We are given 13 crystals that contain zirconium and wish to find one whose formation energy lies within 0.100 eV/atom of -2.931 eV/atom. The formation energy is computed for a single candidate at a time, with MACE-MPA-0+D3(BJ) in MACE.

The table lists the candidates together with their mean atomic masses, which are already known.

```
candidate              structure  mean atomic mass (u)
ZrSn4Se10                  P-3m1                    90
CaZrO3                      Cmcm                    36
ZrPtSi                      Pnma                   105
ZrHf2TiBr4N4                Fmm2                    73
Ba2ZrHf3Sn2O12                Cm                    67
Ba2ZrSnO6                  Fm-3m                    58
BaZrAl2O6                 P4/mmm                    38
Zr2SiGeO8                    R3m                    34
NaLaZrHfO6                   I-4                    53
ZrSi3O8                     P3m1                    25
BaZr2PbO6                 P4/mmm                    62
ZrPtS4                      P2/m                    69
CaZrO3          cubic perovskite                    36
```

Earlier results for crystals that contain zirconium show that those with a higher mean atomic mass mostly have a higher formation energy. We use this to guide the choice.

We begin with BaZrAl2O6, and its formation energy is found to be -3.072 eV/atom. The result is below the target. The next candidate should have a higher mean atomic mass, and Ba2ZrSnO6, at 58 u, gives -2.992 eV/atom. That matches the target of -2.931 eV/atom, so this crystal is the one sought.